At which strain along [1-100] under uniaxial stress does the transverse strain of Zn8Se3S5 (P3m1) come to 0.3 %, within 0.1 %? Runs with PET-OMat-S in UPET were made to find out. No runs were possible between or beyond the listed settings, which were -2, -1, +1 and +2 %.

At -2 %, the first run gave 0.6 %. Because a crystal that is stretched in one direction usually shrinks across it and the value so far was too high, the setting +1 % was tried next. It gave -0.3 %.

From the last two runs, a linear estimate pointed to about -1.0 %. At -1 %, the nearest setting available, the result was 0.3 %. Target met: 0.3 % at -1 %, after three runs.

The runs were made in the following order.

| strain (%) | transverse strain (%) |
|---|---|
| -2 | 0.6 |
| 1 | -0.3 |
| -1 | 0.3 |